**The maximum zone-centre phonon frequency without LO shift across crystals of space group P6/mmm that contain germanium: a search for one value**

The task: find, among 8 crystals of space group P6/mmm that contain germanium, a crystal whose maximum zone-centre phonon frequency without LO shift is 302.5 cm⁻¹, within 2.0 cm⁻¹. Each candidate gets its own PBEsol calculation in the unnamed code.

The table lists the mean nearest-neighbour distance of every candidate, taken from earlier calculations.

| candidate | mean nearest-neighbour distance (Å) |
|---|---|
| GaIr3Ge2 | 2.5487 |
| Mn3CdGe2 | 2.4880 |
| LaIr3Ge2 | 2.6266 |
| GaRh3Ge2 | 2.5233 |
| Mn3Ge2Pb | 2.5027 |
| Mn3Ge2Sn | 2.4933 |
| GaCo3Ge2 | 2.3903 |
| GaRu3Ge2 | 2.5358 |

The choice follows a trend seen in earlier results for crystals of space group P6/mmm that contain germanium. Those with a larger mean nearest-neighbour distance mostly have a lower maximum zone-centre phonon frequency without LO shift. Our first choice, GaCo3Ge2, yields 346.7 cm⁻¹. We need a lower value, so we choose Mn3Ge2Pb, with a larger mean nearest-neighbour distance of 2.5027 Å. Its result is 312.9 cm⁻¹. Joining the last two results with a straight line, we expect the target near a mean nearest-neighbour distance of 2.5373 Å. The nearest candidate left is GaRu3Ge2, with 2.5358 Å. It yields 289.7 cm⁻¹. We fit a straight line to the last two results and read off a mean nearest-neighbour distance of about 2.5175 Å. Next is GaRh3Ge2, whose mean nearest-neighbour distance of 2.5233 Å is closest. It gives 303.5 cm⁻¹. This is the crystal we are looking for, so the search stops here.